**Target lattice parameter a for TiC (rock salt) and the pressure that gets there**

This search looks for the pressure giving TiC (rock salt) a lattice parameter a of 4.3266 Å, with a tolerance of 0.0020 Å. Each run is an r2SCAN calculation in the unnamed plane-wave code. For reference, the available settings are 0, 3, 6 and 9 GPa, and no others.

We begin at 3 GPa, which gives 4.3116 Å. Because pressure usually shortens the lattice parameters, and the current value is too low, 0 GPa is the setting to try next. It gives 4.3276 Å. This meets the target of 4.3266 Å to within the tolerance, and the search ends.